### Looking through point defects in crystals that contain silicon for the change in volume per atom we are after

Among 9 point defects in crystals that contain silicon, which one has a change in volume per atom close to -1.14 %? We accept anything within 0.10 %. Each run is an LDA calculation in CP2K 2026.2. Here is the distance to the site's neighbours of each candidate. We know these from earlier calculations.

\begin{tabular}{lrrr}
\hline
candidate & crystal structure & defect & mean distance to neighbours (Å) \\
\hline
Si3Ge5Sn3C & P3m1 & 20\% Al & 2.497 \\
SiGe2 & I-4m2 & Sn-doped, cell of 30 atoms & 2.544 \\
Si & Cmcm & Ni-doped, cell of 36 atoms & 2.230 \\
Si2Ge3Sn5 & R3m & Sb-doped, cell of 30 atoms & 2.768 \\
CoNi3Si8 & Pmmm & Cu-doped, cell of 24 atoms & 2.360 \\
Si3Ge2C & P3m1 & 12.5\% P & 2.269 \\
Si4GeC & P3m1 & P-doped, cell of 24 atoms & 2.018 \\
Si2Sn & P3m1 & 12.5\% Al & 2.593 \\
Si2GeSn & Pmm2 & 6.25\% B, +1.5\% biaxial strain in the (001) plane & 2.139 \\
\hline
\end{tabular}

Earlier results give us a hint for point defects in crystals that contain silicon. Those with a larger distance to the site's neighbours mostly have a larger change in volume per atom as well. We let this guide the choice. The search begins with Si2GeSn with 6.25% B. Its change in volume per atom is -1.32 %. The result is too low, so the next distance to the site's neighbours should be larger. Ni-doped Si has 2.230 Å. It gives -1.15 %. That is close enough to the target. This crystal is the one, and it took two runs to find.